Among 10 crystals that contain niobium, one with a density of 11.06 g/cm³, within 0.20 g/cm³, was to be found. Candidates were calculated one at a time with PBEsol in GPAW.

The candidates are listed below together with their mean atomic mass, known from before.

```
candidate,structure,mean atomic mass (u)
NbGaSi2,P2_1,55
TaNbB2,Cc,74
Ta10NbV,C2/m,163
NbVO5,Cm,32
Nb2CuRu,I4/mmm,88
TaNbC2,C2/m,74
Hf2TaNbGe4,Pmmm,115
ZrNbSiC,R3m,56
TiNbSiGe,Pmm2,60
NbVIr2O8,Pmmm,55
```

Earlier results for crystals that contain niobium show that those with a higher mean atomic mass mostly have a higher density, and this was used to guide the choice of candidates.

A value of 6.04 g/cm³ was obtained for NbGaSi2, the first candidate. Too low a result was obtained, and the next candidate, Hf2TaNbGe4, was picked for its higher mean atomic mass of 115 u. Its result is 11.05 g/cm³. This agrees with the target of 11.06 g/cm³ within the tolerance, and the search was concluded with this crystal. In total, two runs were made.